**Searching crystals of space group R3m for a given minimum optical phonon frequency**

Here the task is to find, among 11 crystals of space group R3m, a crystal whose minimum optical phonon frequency is 477 cm⁻¹, with a tolerance of 5 cm⁻¹. Each candidate is calculated separately with r2SCAN+D3(BJ), running VASP.

From earlier calculations I already know the volume per atom of each candidate:

```
candidate  volume per atom (Å³)
NbTe2                    26.789
MoTeS                    21.061
MoO2                     11.236
BiSbSe3                  27.999
SnSb7                    30.206
GaSe                     24.466
BiSbS3                   25.127
Al4AsP3                  20.790
MoSe2                    20.453
BiSbTe3                  33.817
In2TeSe                  32.629
```

Earlier results for crystals of space group R3m show that those with a larger volume per atom mostly have a lower minimum optical phonon frequency. I use this to guide my choice.

For BiSbS3, the first candidate, I find 45 cm⁻¹. The result is too low. The next candidate should have a smaller volume per atom, so I take MoO2, with 11.236 Å³, and obtain 479 cm⁻¹. This is close enough to the target of 477 cm⁻¹, so I stop here with this crystal after two runs.